Which of the films with (110) faces has the wanted ionisation energy

This search runs through 13 films with (110) faces, one calculation at a time, until one has an ionisation energy of 8.932 eV, within 0.100 eV. All calculations use HSE06@PBE in GPAW. These calculations start from structures that had already been relaxed, using PBEsol rather than the method applied here. Earlier calculations already provide the band gap of each candidate, as listed below.

| candidate | crystal structure | film | band gap (eV) |
|---|---|---|---|
| ZnS(110) | zinc blende | 11.4 Å | 3.592 |
| AgCl(110) | rock salt | 9.6 Å | 2.394 |
| Pb5TeS4(110) | I4/m | 20.1 Å | 1.026 |
| LiAgTe(110) | half-Heusler | 4.6 Å | 2.251 |
| GaSb(110) | zinc blende | 8.6 Å | 1.049 |
| ZrGeTe4(110) | Cmc2_1 | 3.8 Å | 1.821 |
| RbK2Cl3(110) | I4/mmm | 9.5 Å | 6.146 |
| Si4PN3O2(110) | – | 9 Å, P at the surface | 2.925 |
| LiF(110) | rock salt | 21.3 Å | 8.062 |
| ZnCd2Te3(110) | Cmc2_1 | 8.8 Å | 2.499 |
| C(110) | diamond | 7.5 Å, H-capped | 2.946 |
| Mg2BeSi3N6(110) | – | 10 Å, Be at the surface | 4.194 |
| InAlSb2(110) | I-42d | 4.5 Å | 1.790 |

Among films with (110) faces, a larger band gap has mostly gone together with a higher ionisation energy in earlier results, and the search makes use of this.

The first candidate is C(110), whose ionisation energy comes out at 3.764 eV. The last result lies below the target, which calls for a larger band gap. The candidate LiF(110), at 8.062 eV, yields 8.993 eV. This result is within the tolerance, and so this crystal is the answer to the search.